Target: a mean nearest-neighbour distance of 2.213 Å (within 0.002 Å) for Ba4Zr3TiO12 (P4/mmm). The pressure is varied and each setting is calculated with PET-MAD-S 1.6 in UPET 0.3.1. Calculations are available only at 0, 2, 4, 6 and 8 GPa.

Starting at 0 GPa, the run gives 2.223 Å. So far the value is too high. It is known that pressure usually brings the atoms closer together. Accordingly 4 GPa is tried next and yields 2.206 Å. A straight line through the last two runs reaches the target at about 2.4 GPa. The nearest available setting, 2 GPa, gives 2.214 Å. This satisfies the tolerance. No more settings are tried.